The question addressed is which share of O replaced by S gives MgO (rock salt) a band gap of 4.80 eV to within 0.10 eV. The answer comes from a series of PBE calculations in FLEUR MaX-R8.1. The structures used here were relaxed beforehand with PBEsol, a separate method from the one used for the properties. Calculations are limited to a fixed set of settings, namely 0, 25, 50 and 100 %.

At 50 %, the starting point, the result is 3.21 eV. This is too low, and a single run does not show which way the setting should move, so a second run follows at 0 %. It gives 4.75 eV. This result lies within the tolerance around the target of 4.80 eV, so the search stops here after two runs.